# Searching crystals that contain tin for a target effective hole mass

Among 10 crystals that contain tin, which one has an effective hole mass of 1.34 mₑ, to within 0.07 mₑ? Each candidate is calculated in turn with r2SCAN, using GPAW. The following table gives the minimum direct gap for each candidate, as found in earlier calculations.

```
candidate	minimum direct gap (eV)
Si3Sn2O10 (Imm2)	3.970
ZrGeSn2O8 (Cmm2)	2.587
Ge5SnTeSe5 (P3m1)	0.593
SnO2 (Pccn)	1.236
SiGeSn2O8 (Cmm2)	2.290
SiGeSn2 (P-4m2)	0.317
Si5Sn (Imm2)	0.781
CdSnO3 (Pnma)	1.583
Ba2ZrSnO6 (Fm-3m)	4.814
TiGeSn2O8 (Cmm2)	2.608
```

In earlier results for crystals that contain tin, crystals with a larger minimum direct gap have usually had a larger effective hole mass. The search makes use of this trend.

For TiGeSn2O8, the first candidate, the calculated effective hole mass is 1.57 mₑ. Since the value is too high, we try SiGeSn2O8, whose minimum direct gap is smaller at 2.290 eV. The result is 1.54 mₑ. The result is above the target, so we move to a crystal with a smaller minimum direct gap. We choose CdSnO3 (1.583 eV), which gives 1.92 mₑ. This result for CdSnO3 goes against the rule of thumb, moving away from the target. The minimum direct gap is evidently not the only factor, so the search goes on. To bring the value down, we pick a crystal with a smaller minimum direct gap: Ge5SnTeSe5, at 0.593 eV. This gives 0.50 mₑ. A linear estimate from the last two results suggests a minimum direct gap of about 1.179 eV. Among those left, SnO2 is nearest, with 1.236 eV. Its result is 1.37 mₑ. This crystal meets the requirement, so no further candidates need to be checked.